# Data on crystals of space group Amm2 that contain carbon: selection by formation energy

Among 12 crystals of space group Amm2 that contain carbon, a crystal with a formation energy of 0.16 eV/atom, within 0.03 eV/atom, is sought. Calculations with SevenNet-0 in SevenNet are carried out for one candidate after another.

For each candidate, the volume per atom had already been calculated. These values are collected in the table below.

\begin{tabular}{lr}
\hline
candidate & volume per atom (Å³) \\
\hline
La2BC3 & 17.5 \\
Ti2Nb3C2N3 & 10.9 \\
Nb3Mo2C2N3 & 11.0 \\
Si15C & 18.9 \\
Ti2Ta2NbVC6 & 10.6 \\
Nb4Cr4CN3 & 11.4 \\
Ta2NbC3 & 11.7 \\
Nb3Ru2C2N3 & 10.7 \\
Al3B5C & 9.1 \\
La2B3C & 18.0 \\
Ge15C & 21.8 \\
Sn15C & 33.8 \\
\hline
\end{tabular}

A trend known from earlier results for crystals of space group Amm2 that contain carbon was used: a larger volume per atom mostly goes with a higher formation energy.

The calculation for the first candidate, Si15C, yields 0.10 eV/atom. The last value lies below the target. Moving to a larger volume per atom, Ge15C (21.8 Å³) is calculated, and 0.15 eV/atom is obtained. The target 0.16 eV/atom is thereby met, so this crystal was taken as the one looked for.